Goal: among 10 crystals of four elements, a crystal with a minimum direct gap of 1.4 eV (within 0.1 eV). Each candidate was run singly with r2SCAN0 in the unnamed plane-wave code. Before these runs, the structures had been relaxed using r2SCAN. Listed below is the mean atomic mass of each candidate, known in advance.

```
candidate   structure  mean atomic mass (u)
CdAg2SiTe4      I-42m                   108
In5SbAsP3         R3m                    86
AlInCdO4          R3m                    45
NaLaSn2O6       Fm-3m                    50
ScInCdO4          R3m                    48
Sc4AlGaN6        C2/m                    30
Y2HfTiO7           Cm                    47
CdAg2GeTe4      I-42m                   114
CdAg2SnTe4      I-42m                   120
GaInCdO4          R3m                    52
```

For crystals of four elements, earlier results showed mean atomic mass and minimum direct gap moving in opposite directions: where the mean atomic mass was higher, the minimum direct gap was mostly smaller. The candidates were chosen accordingly.

First candidate: Y2HfTiO7. Its minimum direct gap came out as 5.5 eV. Above target, so the search went to CdAg2SnTe4, whose mean atomic mass of 120 u is higher. Result: 1.4 eV. That matched the target of 1.4 eV within the tolerance, and the search among crystals stopped here.